Choosing biaxial strain in the (001) plane to set the mean nearest-neighbour distance of Ga7InAs7P (Cm)

The aim is to find the biaxial strain in the (001) plane at which Ga7InAs7P (Cm) has a mean nearest-neighbour distance of 2.452 Å, to within 0.001 Å. I use MACE-MPA-0+D3(BJ) in MACE. The settings I can compute are limited to 0, +1, +2 and +3 %.

Starting at 0 %, I get 2.445 Å.

The value so far is too low. Since stretching a crystal usually moves its atoms apart, I moved to +2 %, which gives 2.458 Å.

Fitting a straight line to the last two runs, I expect the target near +1.1 %. The run at +1 %, the nearest option, gives 2.452 Å.

This meets the target within the tolerance, which ends the search after three runs.